At which share of Cu replaced by Li does the lattice parameter a of Cu2AuSn (Amm2) reach 4.5148 Å, within 0.0060 Å? Calculations with MACE-MPA-0 in MACE answer this. We can run at 0, 6.25, 12.5 and 25 %. No other settings are possible.

First run: at 6.25 %, the value is 4.4299 Å.
The value is below the target. The direction is not yet known, so a second run follows at 12.5 %. It gives 4.4430 Å.
The value moved toward the target but did not reach it. A run further on, at 25 %, gives 4.5108 Å.
This is within the tolerance of the target, 4.5148 Å. The search ends here, after three runs.